The question is simple: for which number of layers does the minimum direct gap of CdH2O2 (P-3m1) come to 1.892 eV, within a margin of 0.030 eV? Calculations with optB88-vdW in CP2K supply the answer. Any answer has to come from a short list, since runs are available at 1, 2, 3 and 4 layers and nowhere in between.

The first run, at 3 layers, gives 1.949 eV. This is above the target, but one run alone cannot say in which direction to move. A second run at 4 layers gives 1.871 eV. The result is within the tolerance, so the search finishes after two runs.